This entry records the search for a crystal, among 11 crystals of two elements, with a minimum direct gap of 6.3 eV, within 0.2 eV. The minimum direct gap is calculated with AM05 in SIESTA, one candidate at a time. The structural parameters on which these values rest were obtained in an earlier relaxation with r2SCAN. Each candidate is listed below with its previously known mean atomic mass.

| candidate | structure | mean atomic mass (u) |
|---|---|---|
| LaBr3 | P6_3/m | 95 |
| SiO2 | P3_221 | 20 |
| Al2O3 | R-3c | 20 |
| RuSe2 | Pa-3 | 86 |
| SiGe2 | I4_1/amd | 58 |
| Lu2S3 | Pnma | 89 |
| Ta2S5 | C2/c | 75 |
| Cs2Te3 | Cmc2_1 | 130 |
| WO3 | P6/mmm | 58 |
| SiO2 | P6_422 | 20 |
| OsP2 | Pnnm | 84 |

Earlier results for crystals of two elements show that those with a higher mean atomic mass mostly have a smaller minimum direct gap. This trend guides the choice of the next candidate.

1. The search begins with RuSe2, for which the calculated minimum direct gap is 0.7 eV.
2. This lies below the target. With its lower mean atomic mass of 20 u, SiO2 (P3_221) is calculated next and gives 6.3 eV.

The result is within the tolerance, and the search ends with this crystal.